We searched for the share of Pb replaced by Sn that brought the lattice parameter a of Pb4TeSe2S (Pmmm) to 4.3827 Å, within 0.0050 Å, using PET-OMat-S calculations performed with UPET. The grid of settings comprised 0, 25, 50, 75 and 100 % only.

The search began at 50 %, where the value was 4.3553 Å. As the first result lay below the target and its dependence on the setting was not yet known, the next run was made at 0 %. This gave 4.4028 Å. A straight line through the last two runs reached the target at about 21 %. The nearest available setting was 25 %, which gave 4.3845 Å. The value was within the tolerance, and the search was complete after three runs.